**MoTe2 (P6_3/mmc): setting the minimum direct gap by changing the number of layers**

This search looks for the number of layers at which the minimum direct gap of MoTe2 (P6_3/mmc) comes to 1.675 eV, within 0.006 eV. Each run uses HSE06@PBE in GPAW. Before these calculations, the structures had been relaxed with rev-vdW-DF2. Only the values 1, 2, 3 and 4 layers can be sampled in the calculations.

The first run, at 2 layers, gives 1.601 eV.

Too low so far. To find the direction, a second run is made at 1 layer, giving 1.672 eV. This meets the target of 1.675 eV within the tolerance. The search ends.